At what pressure does the lattice parameter c of MoB2 (P6/mmm) come to 3.168 Å, within 0.006 Å? To find out, we ran PET-OMAD-S calculations in UPET at several settings. Only the settings 0, 5, 10, 15 and 20 GPa are available for runs, so the search is limited to these.

The first run, at 5 GPa, gives 3.250 Å. Our current value is too high. Physics points the way here: pressure usually shortens the lattice parameters. Following that, we moved to 15 GPa and obtained 3.191 Å. A linear estimate based on the last two runs suggests about 18.9 GPa, so the next run is at 20 GPa, which comes out at 3.166 Å. The result is within the tolerance, which completes the search after three runs.

Here is the full list of runs from this page, kept in the order we ran them.

```
pressure (GPa)	c (Å)
5	3.250
15	3.191
20	3.166
```